Our goal is a crystal with a mean nearest-neighbour distance of 1.872 Å, within 0.030 Å, among 12 crystals that contain germanium. With PBE in VASP 6.6.1, we calculate one candidate at a time until we find one.

For each candidate we already know the mean atomic mass, as listed below.

| candidate | structure | mean atomic mass (u) |
|---|---|---|
| Mg2HfGeO6 | R3 | 39.57 |
| ZnGeO3 | R3c | 37.20 |
| TiNiSi2Ge2 | F222 | 51.33 |
| GeSn3C2 | I-4m2 | 75.46 |
| ZrGe3O8 | P-4m2 | 36.43 |
| TiGe2 | I4/mmm | 64.38 |
| VFeNiGe | F-43m | 59.53 |
| W3Si5Ge | Imm2 | 84.95 |
| HfGeN2 | P4/nmm | 69.78 |
| MoGeO4 | Cmmm | 38.76 |
| Ge2Se3S | C2 | 69.04 |
| Y2GeS4 | I-4m2 | 54.10 |

The choice of candidates is guided by earlier results for crystals that contain germanium, in which a higher mean atomic mass mostly comes with a larger mean nearest-neighbour distance.

1. As a first candidate we take TiGe2, which gives 2.769 Å.
2. The result lies above the target. Following the rule of thumb, we pick a crystal whose mean atomic mass is lower, namely ZrGe3O8 (36.43 u), and obtain 1.889 Å.

That makes this crystal the one sought, and no further candidates need to be checked.